The question is which of 15 crystals of space group P-3m1 comes within 0.100 km/s of a transverse speed of sound of 3.272 km/s. Calculations with MACE-MPA-0 in MACE check one candidate at a time.

The mean nearest-neighbour distance of each candidate is known from earlier calculations and appears below.

| candidate | mean nearest-neighbour distance (Å) |
|---|---|
| Al3CoIr2 | 2.5423 |
| Na3Bi2PS6 | 2.7920 |
| CoMoP2 | 2.2914 |
| In3Te2S | 2.9945 |
| TiMo3N4 | 2.1610 |
| Lu2O3 | 2.2158 |
| TiVN2 | 2.1012 |
| Ti2NbN3 | 2.1246 |
| Zr2HfS6 | 2.5843 |
| Sr3Ti2SnO9 | 2.1350 |
| TiSiO4 | 1.6985 |
| Fe3Co4Ni2Si3 | 2.4165 |
| TiNb2MoN4 | 2.1766 |
| ScIn2BiO6 | 2.1696 |
| LiMg2Ag3 | 2.8267 |

The choice follows a trend seen in earlier results for crystals of space group P-3m1. Those with a larger mean nearest-neighbour distance mostly have a lower transverse speed of sound. The first calculation treats Ti2NbN3 and yields 4.739 km/s. Since the value is too high, we choose Zr2HfS6, whose mean nearest-neighbour distance is larger at 2.5843 Å. Its result is 3.252 km/s. This crystal is the one the search looks for, and the search ends after two runs.